The target is a band gap of 4.775 eV for Si3Ge3N8 (R3), within 0.030 eV. I varied the biaxial strain in the (0001) plane and calculated each setting with HSE06 in VASP. The geometries come from an earlier relaxation with PBEsol. That is not the method behind the values here. At the moment the only settings I can compute are -1.5, -0.75, 0, +0.75 and +1.5 %.

I started at −1.5 %. That gives 4.830 eV. Since the first run already used a setting at the end of the range, there was nowhere to go but back. Its value had been too high. I moved to −0.75 %. That run gives 4.755 eV. That is within the tolerance, so the search stops here.